Finding the pressure that gives MgTe (P4_2/mnm) the wanted band gap

The question here is at which pressure the band gap of MgTe (P4_2/mnm) reaches 2.45 eV, within 0.01 eV. I answer it with calculations using LDA in VASP 6.6.1. The calculations can be set up at 0, 0.5, 1 and 1.5 GPa, and at no other settings.

Starting at 0 GPa, the calculation gives 2.36 eV. The starting point was the extreme setting, and the value it produced was too low. Because no setting lies further out, the remaining candidates are all on one side. Running 1 GPa gives 2.45 eV. With this result inside the tolerance, the search is complete after two runs.